We ask at which pressure the band gap of Na2Te (antifluorite) reaches 2.237 eV within 0.030 eV, and answer this with PBEsol calculations in Quantum ESPRESSO. We compute this quantity only at 0, 2, 4 and 6 GPa.

The search begins at 0 GPa, which yields 2.006 eV. The search starts at one end of the range, where the value turns out too low. The remaining settings all lie on one side, and the run with 4 GPa returns 2.410 eV. A linear estimate from the last two runs puts the target near 2.3 GPa, so we run at 2 GPa, the closest available setting, and obtain 2.228 eV. This run satisfies the tolerance and completes the search.